At which pressure does the change in volume per atom of BP (wurtzite) reach -1.3 %, within 0.2 %? Calculations with LDA in Quantum ESPRESSO 7.5 answer this. Settings other than 2.5, 5, 7.5 and 10 GPa are not available.

First run: 5 GPa, with -2.7 %.

Since the result is too low and the direction is not yet known, a second run at 10 GPa follows, giving -5.0 %.

A straight line through the last two runs reaches the target at about 2.0 GPa. The nearest available setting, 2.5 GPa, gives -1.4 %.

The target -1.3 % is met within the tolerance, which ends the search after three runs.